At which pressure does Al2InP3 (P3m1) reach a lattice parameter a of 3.9604 Å, within 0.0060 Å? GFN1-xTB calculations in tblite 0.8.0 answer this. Runs can be made at 0, 2, 4, 6 and 8 GPa only.

At 0 GPa: 4.0318 Å. Because pressure usually shortens the lattice parameters, a value that is too high calls for 4 GPa. Result: 3.9615 Å. This matches 3.9604 Å within the tolerance. The search ends after two runs.